**A target density among crystals that contain carbon**

Target: a density of 7.598 g/cm³, with a tolerance of 0.070 g/cm³, from a pool of 9 crystals that contain carbon. We calculate candidates one by one with revPBE in the unnamed plane-wave code. Listed below is the known mean atomic mass for each of the candidates.

```
candidate            mean atomic mass (u)
NbCrC2 (P4/mmm)                        42
Sc2Cu3Ru3C2 (P-4m2)                    61
K4Cd2CS2 (P4/mmm)                      51
Sc2Fe3Ru3C2 (P-4m2)                    58
Sc2Ni3Ru3C2 (P-4m2)                    59
Sc2Co3Ru3C2 (P-4m2)                    59
TaCrC2 (P4/mmm)                        64
Sc2Pd3Ru3C2 (P-4m2)                    74
CrMoC2 (P4/mmm)                        43
```

In earlier results for crystals that contain carbon, the density was mostly higher where the mean atomic mass was higher. This tells us which candidate to try next. First up is Sc2Ni3Ru3C2, which gives 7.702 g/cm³. Too high. We move to a lower mean atomic mass and take Sc2Fe3Ru3C2, with 58 u, which gives 7.650 g/cm³. This is the crystal we were after, found after two runs.